At which strain along [0001] under uniaxial stress does the mean nearest-neighbour distance of MoSiC2 (P3m1) come to 1.9372 Å, to within 0.0010 Å? This is answered here by r2SCAN calculations using the unnamed code. The available settings are restricted to -1.5, 0, +1.5 and +3 %.

At +3 %, a value of 1.9449 Å is obtained. A value that is too high has been obtained up to this point. Given that stretching a crystal usually moves its atoms apart, the next run is made at +1.5 %. The result is 1.9373 Å. The tolerance is met, and no further runs are needed. In all, two runs were made.